Question: which of the 8 crystals of space group P-6m2 has a Fermi velocity of 2.718 ×10⁵ m/s, within 0.100 ×10⁵ m/s? I calculate the Fermi velocity with rSCAN in VASP, one candidate at a time. I did not relax the structures with the method used for these numbers. They were relaxed with PBEsol first.

For all candidates the mean atomic mass is known beforehand, as listed here:

```
candidate,mean atomic mass (u)
TiMoN2,42.96
ZrMoN2,53.80
TaNbC2,74.47
VMoN2,43.73
Co3Cu,60.09
CuAgN,61.81
CrMoN2,43.99
ZrWN2,75.77
```

My choice follows earlier results for crystals of space group P-6m2, in which a higher mean atomic mass mostly came with a higher Fermi velocity.

Run 1 is VMoN2, giving 3.802 ×10⁵ m/s.

Too high. I switch to a lower mean atomic mass, choosing TiMoN2 at 42.96 u: 2.667 ×10⁵ m/s.

This is the crystal I was looking for, and the search ends after two runs.